This section determines, by calculation with LDA in GPAW 26.7.0, the number of layers that gives WSe2 (P6_3/mmc) an electron affinity of 3.95 eV to within 0.02 eV. The geometries on which these values rest were obtained by relaxation with rev-vdW-DF2. At settings other than 1, 2, 3 and 5 layers, no runs could be done.

The calculation at 1 layer serves as a starting point and gives 3.75 eV. The first run was made at one end of the available range of settings, and its value was too low. Only settings on one side therefore remain, and the next run, at 2 layers, gives 3.96 eV. This result is close enough to the target of 3.95 eV, so the search stops here, after two runs in total.